To see at which biaxial strain in the (001) plane KNaPt4Se3S3 (Cm) attains a density of 6.68 g/cm³, within 0.01 g/cm³, we run a sequence of calculations with PBE in GPAW 26.7.0. It is worth stating the constraint explicitly: the only settings available for runs are -1.6, -0.8, 0, +0.8 and +1.6 %.

We begin at 0 % and obtain 6.72 g/cm³. The value so far is too high. Since stretching a crystal usually lowers its density, the next setting should lie on the side this indicates, and so we take +1.6 %, which gives 6.62 g/cm³.

A linear estimate from the last two runs puts the target at roughly +0.64 %. The nearest setting is +0.8 %, which gives 6.67 g/cm³. This result is within the tolerance, so the search is finished.